### Finding the strain along [111] under uniaxial stress that gives AlFe3 (Fm-3m) a target mean nearest-neighbour distance

Our aim is a mean nearest-neighbour distance of 2.3865 Å for AlFe3 (Fm-3m), within 0.0050 Å. The setting to vary is the strain along [111] under uniaxial stress, and each run is a PET-OMat-S calculation in UPET 0.3.1. Runs can be done at -3.6, -2.4, -1.2 and 0 %, but not at any setting in between or beyond.

At 0 %, the first result is 2.4803 Å. The value we have is too high, and we know that stretching a crystal usually moves its atoms apart. That points us to -1.2 %. This run gives 2.4490 Å. A linear estimate from the last two runs points to about -3.6 %. We use -3.6 %, the nearest setting we can run, and obtain 2.3876 Å. This lies within the tolerance, and we stop here after three runs.